## Locating a crystal with a specified lattice thermal conductivity at 300 K among crystals with the zinc-blende structure

Target: a lattice thermal conductivity at 300 K of 298 W/(m K), within 8 W/(m K), among 8 crystals with the zinc-blende structure. Candidates are calculated sequentially with PET-MAD-S 1.6 in UPET 0.3.1.

The candidates and their transverse speed of sound, as found in earlier calculations, are as follows.

```
candidate  transverse speed of sound (km/s)
MgSe                                   2.31
GaN                                    4.24
SiGe                                   3.48
AlN                                    6.37
MgO                                    4.24
ZnTe                                   2.08
BeS                                    5.32
AlP                                    4.51
```

Among crystals with the zinc-blende structure, a higher transverse speed of sound has mostly gone with a higher lattice thermal conductivity at 300 K in earlier results. The search uses this to decide which candidate to try. The first candidate is AlP, with a calculated lattice thermal conductivity at 300 K of 116 W/(m K). Since the value is too low, AlN is tried next because of its higher transverse speed of sound of 6.37 km/s. Its result is 298 W/(m K). This is the crystal the search was looking for, so it ends here.